# Pressure as a means of setting the lattice parameter c of AlGaInN3 (Cmc2_1)

For AlGaInN3 (Cmc2_1), we seek the pressure that yields a lattice parameter c of 5.3424 Å to within 0.0050 Å, by means of MACE-MPA-0 calculations in MACE 0.3.16. No settings other than 0, 2.5, 5 and 10 GPa were included in the calculations.

An initial run at 10 GPa yields 5.2674 Å. The result to date is too low. It is established that pressure usually shortens the lattice parameters, so the search continues with 5 GPa, for which a value of 5.3139 Å is obtained. A straight line through the last two runs reaches the target at approximately 1.9 GPa. The nearest available setting, 2.5 GPa, gives 5.3395 Å. The result agrees with 5.3424 Å to within the tolerance, so the search ends here, after three runs in total.